### A target Young's modulus among crystals of two elements

Which of these 14 crystals of two elements reaches a Young's modulus of 36 GPa? A miss of up to 8 GPa is allowed. We compute the Young's modulus of one candidate after another, using PET-OMat-S in UPET. We start from known values. Earlier calculations give the mean nearest-neighbour distance listed here for each candidate.

```
candidate         mean nearest-neighbour distance (Å)
ThAs2 (P4/nmm)                                 2.9541
YS2 (C2/m)                                     2.5160
ScSe (NiAs type)                               2.7620
NiO (rock salt)                                2.1126
BaGa2 (P6/mmm)                                 2.9282
GePb2 (P-3m1)                                  2.7811
Co3Pd2 (P-3m1)                                 2.5227
Ni6Pt (R-3m)                                   2.4816
Ga2S3 (R-3c)                                   2.4185
FePd3 (Cmmm)                                   2.7384
Fe3Ni5 (P2/m)                                  2.4407
BiSe (rock salt)                               3.0722
NiB (CsCl type)                                2.1765
Fe3Co (Immm)                                   2.4589
```

Earlier results for crystals of two elements show a pattern. Those with a larger mean nearest-neighbour distance mostly have a lower Young's modulus. This guides our choice. The first candidate is Co3Pd2. Its Young's modulus comes out at 167 GPa. Too high. The next candidate should have a larger mean nearest-neighbour distance. We take ThAs2 (2.9541 Å), which gives 98 GPa. That is too high. So we pick a crystal with a larger mean nearest-neighbour distance: BiSe, whose mean nearest-neighbour distance is 3.0722 Å. It gives 41 GPa. This crystal meets the target of 36 GPa. The search is complete.